### Step by step: setting the Debye temperature of SnTe (rock salt) with the share of Sn replaced by Sr

Here we search for the share of Sn replaced by Sr that gives SnTe (rock salt) a Debye temperature of 201.7 K, to within 0.5 K. The calculations are done with PET-OMAD-S, using UPET 0.3.1. Only the following settings are open to us for calculations: 0, 25, 75 and 100 %. Any answer must come from one of these.

We begin at 0 %. This first run gives 191.5 K.
A value that is too low at an extreme setting narrows the search a good deal: only the settings on one side are left. Following this, we move on to 75 %. The calculation gives 201.4 K.
Because this is within the tolerance, the search is finished after two runs.